# Search over biaxial strain in the (100) plane for a set minimum direct gap in LaLuTa2O8 (C2)

Target: a minimum direct gap of 3.93 eV for LaLuTa2O8 (C2), within 0.01 eV. The setting varied is biaxial strain in the (100) plane, and each run uses PBEsol in VASP. Calculations are restricted to -3.6, -2.4, -1.2 and 0 %, with no values in between.

Starting at 0 % gives 4.02 eV.

An extreme setting was tried first and gave too high a value. The remaining options all lie on one side, so -1.2 % comes next: 3.98 eV.

The straight line through the two most recent runs meets the target at about -2.7 %. At -2.4 %, the nearest setting, the result is 3.93 eV.

The result is close enough to the target, and no further runs are needed.